# Pressure as a control on the lattice parameter a of AlBN2 (Amm2)

We sought the pressure at which the lattice parameter a of AlBN2 (Amm2) reached 5.9528 Å to within 0.0300 Å, using PBE+D3(BJ) calculations in VASP 6.6.1. The search was limited to the settings for which runs were possible, namely 0, 2, 4 and 6 GPa.

The first run, at 0 GPa, gave 6.1952 Å. Because pressure usually shortens the lattice parameters, and the value so far was too high, we moved to 2 GPa. It gave 5.9397 Å. The value was within the tolerance, which ended the search. An interpolation between the runs placed exactly 5.9528 Å at about 1.90 GPa.